At what pressure does BaNa4N2 (I4_1/amd) reach a volume per atom of 19.4 Å³, within 0.2 Å³? To find out, I run calculations with PBE in Quantum ESPRESSO. The calculations can be set up at 0, 2, 4 and 6 GPa, and at no other settings.

The first run, at 0 GPa, gives 22.4 Å³. The value so far is too high. Since pressure lowers the volume per atom, the next run moves to 2 GPa, which gives 21.2 Å³. That moved toward the target without reaching it. Going further, to 4 GPa, gives 20.2 Å³. A straight line through the last two runs reaches the target at about 5.6 GPa. The nearest available setting is 6 GPa, which gives 19.4 Å³. This lies within the tolerance of the target, so the search ends here.